## On the choice of pressure that gives BaLiLaTeO6 (F-43m) a desired lattice parameter a

We ask what pressure brings the lattice parameter a of BaLiLaTeO6 (F-43m) to 7.9687 Å, allowing a deviation of 0.0200 Å. The answer is sought through calculations with PET-OMAD-S in UPET. The search is confined to the settings 0, 4, 8 and 16 GPa, since these are the only ones at which a run can be made.

Starting at 0 GPa, one obtains 8.0786 Å.

It is known that pressure usually shortens the lattice parameters. With the current value too high, this fixes the side on which the search must continue, and the run with 4 GPa returned 7.9656 Å.

The value is within the tolerance, so the search stops at this point.